**A crystal with a given band gap among crystals that contain gallium**

We look among 16 crystals that contain gallium for a band gap of 1.57 eV within 0.10 eV, calculating one candidate after another with r2SCAN in VASP 6.6.1. The crystal structures were relaxed beforehand with PBEsol. Candidates with their known mean atomic mass:

| candidate | structure | mean atomic mass (u) |
|---|---|---|
| YGaN2 | Pmc2_1 | 47 |
| Ga4SbAs2P3 | R3m | 64 |
| ZnGa4CdO8 | F-43m | 42 |
| Al2Ga2As3P | R3m | 56 |
| Ga2BiN3 | Cm | 65 |
| Ga4AsP3 | Cm | 56 |
| GaInAs2 | Pm | 84 |
| GaInCu2O4 | R-3m | 47 |
| Ga4SbP3 | P-43m | 62 |
| Mg3AlGaO6 | R3m | 24 |
| Al2Ga3InSb6 | C2 | 92 |
| YScGaAu | P-43m | 100 |
| Al3GaSb3P | Cm | 68 |
| VGaSe4 | Cmmm | 73 |
| GaHg3 | I4/mmm | 168 |
| ZnGa2S4 | P1 | 48 |

In earlier results for crystals that contain gallium, mean atomic masses and band gaps mostly move in opposite directions, a higher mean atomic mass going with a smaller band gap. This guides the choice.

Ga2BiN3 comes first and yields 0.81 eV.

Too low, hence ZnGa4CdO8, with mean atomic mass 42 u, which is lower. It gives 2.64 eV.

Above the target, so a higher mean atomic mass is needed: Ga4SbAs2P3, at 64 u, gives 0.00 eV.

By a straight line through the last two results, the target lies at a mean atomic mass of about 51 u, so ZnGa2S4 (48 u) is next: 2.15 eV.

Too high, hence Ga4SbP3, with mean atomic mass 62 u, which is higher. It gives 0.72 eV.

Below the target, so a lower mean atomic mass is needed: Al2Ga2As3P, at 56 u, gives 1.55 eV.

So this crystal is the one sought.